Search over biaxial strain in the (0001) plane for CdS (wurtzite), target density 4.930 g/cm³ within 0.009 g/cm³, using LDA in GPAW 26.7.0. The settings are limited to -1.2, 0, +1.2 and +2.4 %.

Start at 0 %, giving 5.047 g/cm³. The value is too high. Since stretching a crystal usually lowers its density, the next setting is +2.4 %, which gives 4.928 g/cm³. This lies within tolerance. No further runs are needed. An interpolation between runs puts exactly 4.930 g/cm³ at about +2.36 %.